A target minimum optical phonon frequency among crystals with the Heusler structure that contain antimony

I look for a minimum optical phonon frequency of 122 cm⁻¹, within 3 cm⁻¹, among 12 crystals with the Heusler structure that contain antimony. The calculations are done with PET-OMat-S in UPET, one crystal at a time. From earlier calculations I already know the mean nearest-neighbour distance of each candidate:

| candidate | mean nearest-neighbour distance (Å) |
|---|---|
| MnPd2Sb | 2.800 |
| KLi2Sb | 3.124 |
| MnNi2Sb | 2.620 |
| Ni2WSb | 2.660 |
| Ca2HgSb | 3.322 |
| Ba2AgSb | 3.633 |
| MnPt2Sb | 2.817 |
| CoAg2Sb | 2.877 |
| VNi2Sb | 2.627 |
| MgNi2Sb | 2.673 |
| MnCu2Sb | 2.730 |
| FeNi2Sb | 2.599 |

Within crystals with the Heusler structure that contain antimony, earlier results point to a trend: the mean nearest-neighbour distance and the minimum optical phonon frequency mostly move in opposite directions. I choose the next candidate with this in mind.

For Ca2HgSb, the first candidate, I find 69 cm⁻¹. The value falls short, so I look for a smaller mean nearest-neighbour distance and pick MnCu2Sb, at 2.730 Å. Its result is 111 cm⁻¹. That is too low, so I turn to a crystal with a smaller mean nearest-neighbour distance: FeNi2Sb, at 2.599 Å. It gives 121 cm⁻¹. This is near enough to 122 cm⁻¹, and I take this crystal as the one sought.